Adjusting the biaxial strain in the (0001) plane to set the minimum optical phonon frequency of TiS2 (CdI2 type)

Calculations with LDA in SIESTA 5.4.2 were made to find at which biaxial strain in the (0001) plane the minimum optical phonon frequency of TiS2 (CdI2 type) would come to 157 cm⁻¹, with a tolerance of 3 cm⁻¹. Calculations could be performed at -3, 0, +1.5 and +3 %, and at these settings alone.

The first run, at 0 %, gave 182 cm⁻¹. The value was too high. Since one run alone did not indicate the direction, a second one followed at +1.5 %, giving 171 cm⁻¹. A linear estimate from the last two runs placed the target near +3.4 %. The run was made at the nearest available setting, +3 %, and gave 158 cm⁻¹. With this value inside the tolerance, the search was complete after three runs.

The following table gathers all the runs in the order in which they were made.

```
strain (%)  min. optical phonon at Γ (cm⁻¹)
0                                       182
1.5                                     171
3                                       158
```